# Worked example: choosing among crystals of space group C222 that contain sulfur by volume per atom

In this exercise we search among 12 crystals of space group C222 that contain sulfur for one whose volume per atom is 22.787 Å³ within 0.300 Å³. Each candidate is calculated in turn with PBEsol in VASP. For each candidate we already know the mean atomic mass, as shown in the following table.

\begin{tabular}{lr}
\hline
candidate & mean atomic mass (u) \\
\hline
ZrHfTi2S8 & 52 \\
La4Te2S3O & 92 \\
Ge2BiSb3S8 & 70 \\
Hg5TeSe2S2 & 135 \\
Zr2HfNbS8 & 59 \\
Zr2HfVS8 & 56 \\
AlSi2S6 & 31 \\
Zr2HfTiS8 & 55 \\
MgZn2S3 & 42 \\
Sc2GeSnSb2S8 & 56 \\
La4Te2SO3 & 89 \\
Zr2HfGeS8 & 58 \\
\hline
\end{tabular}

Among crystals of space group C222 that contain sulfur, earlier results show that a higher mean atomic mass mostly goes with a larger volume per atom. This trend helps us decide which candidate to try next.

Beginning with Sc2GeSnSb2S8, we find 22.075 Å³. That falls short, so we pick a candidate with a higher mean atomic mass, namely Zr2HfNbS8 (59 u), which yields 21.343 Å³. This time the rule of thumb fails: Zr2HfNbS8 lies further from the target than before, so the mean atomic mass cannot be all that counts. The search continues. We are below the target and therefore move to a higher mean atomic mass. For Ge2BiSb3S8, at 70 u, we find 22.838 Å³. With this result the search ends, since the crystal matches the target of 22.787 Å³.